Let us find, among 12 crystals that contain arsenic, one whose minimum direct gap is 1.35 eV within 0.05 eV. We calculate the candidates one by one with SCAN in VASP 6.6.1. Keep in mind that the geometries come from an earlier relaxation with PBE.

We already know the mean atomic mass of every candidate, as listed below.

| candidate | mean atomic mass (u) |
|---|---|
| GaAlAs2 (P-4m2) | 61.6 |
| GaAl3As4 (R3m) | 56.3 |
| ZnAs (Pbca) | 70.2 |
| BeSnAs2 (R3m) | 69.4 |
| NaAlAsI (Fmmm) | 62.9 |
| AlGaInAs3 (P3m1) | 72.7 |
| Ga4AsP3 (Cm) | 55.8 |
| In4AsP3 (Cm) | 78.4 |
| AlGa2As3 (P3m1) | 65.2 |
| AlGa2As3 (Cm) | 65.2 |
| Al2InAs3 (P3m1) | 65.6 |
| GaAs (zinc blende) | 72.3 |

Among crystals that contain arsenic, a higher mean atomic mass has mostly gone with a smaller minimum direct gap in earlier results, which tells us where to look. We start with AlGa2As3 (Cm), which gives 0.72 eV. Since the result is too low, GaAl3As4 comes next. Its mean atomic mass of 56.3 u is lower. The calculation gives 1.34 eV. This crystal fits the target, and the search is done.